We want to find the biaxial strain in the (110) plane at which Ba2TiSnO6 (P4/mmm) has a volume per atom of 12.89 Å³, within 0.03 Å³. The runs are done with PET-MAD-S 1.6, using UPET. We should keep in mind that runs can only be made at the following settings: -3, -2, -1 and 0 %.

A first run at 0 % yields 13.45 Å³. The value so far is too high. Since stretching a crystal usually gives it more volume, the next setting should lie on the side this indicates, and so we take −1 %, which gives 13.26 Å³.

The straight line through the two most recent results crosses the target close to −2.9 %. So we run at −3 %, the nearest setting, and get 12.89 Å³. This is within the tolerance, and the search is complete after three runs.